## TaNbO5 (P2/m): the biaxial strain in the (001) plane that gives a chosen effective electron mass

At which biaxial strain in the (001) plane does the effective electron mass of TaNbO5 (P2/m) come to 1.15 mₑ? The tolerance is 0.01 mₑ. Runs are done with PBEsol in SIESTA 5.4.2. Geometry relaxation was done separately, using PBE. Calculations can be done for 0, +0.75, +1.5 and +2.25 % and for no other settings.

Run 1, at 0 %: 1.32 mₑ.

An extreme setting was used for the first run. The value it gave was too high. The search can only move one way from there. +1.5 % came next. It gave 1.20 mₑ.

The last two points on a straight line give about +2.12 % for the target. The run goes to +2.25 %, the nearest option, and gives 1.16 mₑ.

Done. +2.25 %, with 1.16 mₑ. Total: three runs.

Below is the full list of runs, kept in the order they were made.

| strain (%) | electron mass (mₑ) |
|---|---|
| 0 | 1.32 |
| 1.5 | 1.20 |
| 2.25 | 1.16 |